Finding the right thickness of a film with (11-20) faces for a target ionisation energy in AlInAs2 (P3m1)

My question here is simple: what thickness of a film with (11-20) faces brings the ionisation energy of AlInAs2 (P3m1) to 5.380 eV, give or take 0.030 eV? To find out, I ran HSE06 calculations in VASP. Only the following settings could be computed: 4.1, 8.3, 12.4 and 16.6 Å.

The first calculation, at 12.4 Å, comes out at 5.496 eV. Since the value is too high and one run cannot show the direction, I added a run at 4.1 Å. It gives 5.978 eV. That step went the wrong way, so I tried 16.6 Å, on the other side. It gives 5.380 eV. This is within the tolerance, so the search is over.